The question here is at which pressure the minimum direct gap of Ba2HfTiO6 (P4mm) reaches 3.021 eV, within 0.010 eV, and we answer it with r2SCAN calculations in GPAW 26.7.0. Keep in mind, though, that runs are possible at 0, 5, 10 and 20 GPa and nowhere in between.

Our opening run at 0 GPa yields 2.961 eV.

An extreme setting was tried first, and its value is too low. The search therefore moves to the remaining side, starting with 10 GPa, which yields 3.086 eV.

Following a straight line through the last two results lands us near 4.8 GPa. Running at the closest setting, 5 GPa, we get 3.027 eV.

That is within the tolerance of the target, so the search stops here.